This section seeks the pressure at which NdVO3 (cubic perovskite) attains a mean nearest-neighbour distance of 2.0502 Å, to within 0.0009 Å, using PBEsol as implemented in VASP. Calculations are available only at 0, 1.5, 3, 4.5 and 6 GPa, so the answer can be given only in terms of these settings.

The first setting tried is 0 GPa, which gives 2.0594 Å. The value obtained so far is too high, and since pressure usually brings the atoms closer together, the next run was placed at 3 GPa, which gave 2.0500 Å. No further calculation is required, as this result already lies within the tolerance.